## Which of the crystals of three elements has the wanted minimum direct gap?

The task is to find, among 12 crystals of three elements, a crystal whose minimum direct gap is 1.142 eV. A deviation of 0.100 eV is allowed. The calculations use MGGAC in VASP 6.6.1, one crystal after another. Structure relaxation was done earlier, with HSE06.

For every candidate we already know the mean atomic mass. The table gives it.

| candidate | mean atomic mass (u) |
|---|---|
| V2Zn2O7 (C2/m) | 31.33 |
| BaSnO3 (cubic perovskite) | 60.81 |
| ZnSnP2 (I-42d) | 61.51 |
| Ca2ZrO4 (I4/mmm) | 33.63 |
| Al2TeSe2 (P1) | 67.90 |
| Ge2Bi2Te5 (Cm) | 133.47 |
| Ge2Bi2S5 (Cm) | 80.39 |
| Li3BiO4 (I-43m) | 36.72 |
| Ca2SnO4 (I4/mmm) | 37.55 |
| Li3TaO4 (I-43m) | 33.22 |
| BaAgP (P6_3/mmc) | 92.06 |
| GaCuS2 (I-42d) | 49.35 |

To choose, we look at earlier results for crystals of three elements. There, a smaller minimum direct gap mostly goes with a higher mean atomic mass.

For Li3BiO4, the first candidate, we get 2.272 eV. The value exceeds the target. Next is BaSnO3, with a higher mean atomic mass, namely 60.81 u. The calculation gives 2.821 eV. For BaSnO3 the value moved the wrong way. The rule of thumb fails here. The mean atomic mass alone does not decide the result. We continue. We are too high. A crystal with a higher mean atomic mass should help. BaAgP has 92.06 u and gives 1.127 eV. This is the crystal sought. We found it after three runs.